The question is which pressure gives ZnSn3O4 (P4mm) a minimum direct gap of 1.57 eV, within a tolerance of 0.01 eV. Each step is a calculation with rev-vdW-DF2, carried out in VASP. Runs are available at 0, 0.5, 1 and 2 GPa and at no other settings.

A first calculation at 0 GPa yields 1.69 eV. The search began at the edge of the range, where the result turned out too high. That narrowed the options to settings on one side only, and the following run, with 0.5 GPa, gives 1.66 eV. A straight line through the last two runs reaches the target at about 2.00 GPa. The nearest available setting is 2 GPa, which gives 1.54 eV. With the target caught between 0.5 GPa and 2 GPa, a run at 1 GPa is the natural next step. It yields 1.61 eV. No available setting delivers the target of 1.57 eV within the tolerance. It lies between the results of the neighbouring settings 1 GPa and 2 GPa, of which 2 GPa is closer at 1.54 eV. Drawing a straight line between those two results suggests the target would be met at around 1.57 GPa.